Finding the strain along [111] under uniaxial stress that gives CsPbBr3 (cubic perovskite) the wanted band gap

We searched for the strain along [111] under uniaxial stress that brings the band gap of CsPbBr3 (cubic perovskite) to 1.465 eV within 0.004 eV, calculating each setting with PBE+D3(BJ) in CP2K 2026.2. Calculations are available only at -2.4, -1.6, -0.8 and 0 %, so the answer is limited to these settings.

Starting at −1.6 %, we obtain 1.494 eV. The value is above the target, but a single run gives no direction, so we tried −2.4 % next and obtained 1.465 eV. The result falls within the tolerance, so no further runs are needed. In total the search took two runs.